Calculations with PBEsol in VASP, one candidate at a time, are used to find which of 10 films with (110) faces that contain platinum has a work function of 5.12 eV, allowing 0.04 eV.

Each candidate's mean nearest-neighbour distance has been calculated before, and those values are collected below.

```
candidate,crystal structure,film,mean nearest-neighbour distance (Å)
Fe2NiPt(110),Pmmm,6.4 Å,2.4798
LiMg2Pt(110),Heusler,6.8 Å,2.6890
FeCoPt2(110),Pmmm,8.7 Å,2.5637
LiAuPt2(110),–,"8 Å, Li at the surface",2.6730
LiCdPtSn(110),F-43m,6.9 Å,2.7752
FeNi4Pt(110),–,"8 Å, Fe at the surface",2.3939
AlNi2Pt(110),–,"8 Å, Pt at the surface",2.4540
CdPtPb(110),half-Heusler,11.5 Å,2.7776
AlCo2Pt(110),Pmmm,8.5 Å,2.4871
AlPt(110),CsCl type,8.7 Å,2.5726
```

Earlier results for films with (110) faces that contain platinum offer a useful guide: among them, a larger mean nearest-neighbour distance mostly goes with a smaller work function. That pattern shapes the choice of which candidate to try.

1. The search starts with AlNi2Pt(110), which gives 5.23 eV.
2. Since the value is above the target, the search moves to a crystal with a larger mean nearest-neighbour distance, namely AlCo2Pt(110) (2.4871 Å), which gives 4.97 eV.
3. A linear estimate places the target at a mean nearest-neighbour distance of around 2.4680 Å, so the next candidate is Fe2NiPt(110), whose mean nearest-neighbour distance is 2.4798 Å. It gives 5.12 eV.

With that, the target of 5.12 eV is met within the tolerance, and the search has found its crystal after three runs.